For In5AsP4 (R3m), we want a mean nearest-neighbour distance of 2.598 Å (within 0.002 Å) and ask which biaxial strain in the (0001) plane gives it. Calculations with MACE-MPA-0 in MACE were used to find out. The calculations could be done at -3, -1.5, 0, +1.5 and +3 % only.

We started at 0 % and got 2.593 Å. So far the value is too low. We know that stretching a crystal usually moves its atoms apart, so the next step was +3 %, which gave 2.601 Å. A linear estimate based on the last two runs gives about +1.9 %. We ran +1.5 %, as close to that as possible, and obtained 2.597 Å. We stopped here, since this result is within the tolerance. In total the search took three runs.